Locating the share of Ti replaced by Zr at which TiNiGe (half-Heusler) reached the desired Debye temperature

The question was at which share of Ti replaced by Zr the Debye temperature of TiNiGe (half-Heusler) would reach 465.84 K, within 3.00 K. Calculations with PBE0 in the unnamed code were used to answer it. No settings other than 0, 25, 50, 75 and 100 % could be used for the runs.

The first run, at 50 %, gave 479.07 K. The value was too high. Since one run alone did not indicate the direction, a second one followed at 100 %, giving 456.82 K. By a linear estimate through the last two points, the target lay at about 80 %. At 75 %, the nearest setting that could be used, the result was 467.02 K. The result was therefore close enough to the target of 465.84 K, and no further runs were made.